**Matching a target Debye temperature across crystals that contain boron**

Among 12 crystals that contain boron, we look for a Debye temperature of 298 K, within 20 K. One candidate at a time, PBEsol calculations in the unnamed plane-wave code give the Debye temperature.

Earlier calculations give the volume per atom for every candidate, as the following table shows.

| candidate | volume per atom (Å³) |
|---|---|
| AlB2Sb3 (C222_1) | 21.2 |
| Ga7BP8 (Pm) | 18.8 |
| AlGaInB5N8 (Pm) | 8.2 |
| B6SbP5 (P31m) | 12.4 |
| GaB2P3 (P3m1) | 14.1 |
| NbVBC (R3m) | 10.3 |
| TiW2B6 (R-3m) | 8.6 |
| YAg2B2C (I4/mmm) | 13.4 |
| LuYB4C4 (P4/m) | 9.7 |
| GaBSb2 (P3m1) | 22.7 |
| Ca3LiMgB3N6 (R-3m) | 11.8 |
| Al2B4Sb2AsP3 (Cm) | 16.9 |

The choice of candidates follows earlier results for crystals that contain boron, in which those with a larger volume per atom mostly show a lower Debye temperature.

Our first calculation, for Al2B4Sb2AsP3, yields 538 K.

Too high, so we pick GaBSb2, with a larger volume per atom of 22.7 Å³, and get 300 K.

So this crystal is the one we look for, found after two runs.